We wanted to find the biaxial strain in the (001) plane at which AlGaInP3 (Imm2) had a density of 3.637 g/cm³, give or take 0.005 g/cm³. For that we ran PBE in CP2K. Only the settings 0, +1, +2 and +3 % are admissible for the calculations.

We opened with a run at 0 %. It returned 3.709 g/cm³.

At this point the value was too high. We knew that stretching a crystal usually lowers its density, so we moved to +2 %, which gave 3.635 g/cm³.

This was close enough to 3.637 g/cm³, so no further runs were needed.